Which biaxial strain in the (001) plane gives Fe6CoNi (Amm2) a density of 8.216 g/cm³, allowing 0.008 g/cm³? The answer comes from calculations with PET-OMat-S, run in UPET. Runs can only be done at -0.5, 0, +0.5 and +1 %. Nothing in between is available.

A first run at 0 % gives a value of 8.159 g/cm³.
So far the result is too low. It is known that stretching a crystal usually lowers its density. This points to -0.5 % as the next setting, and it gives 8.212 g/cm³.
This meets the tolerance, which ends the search after two runs.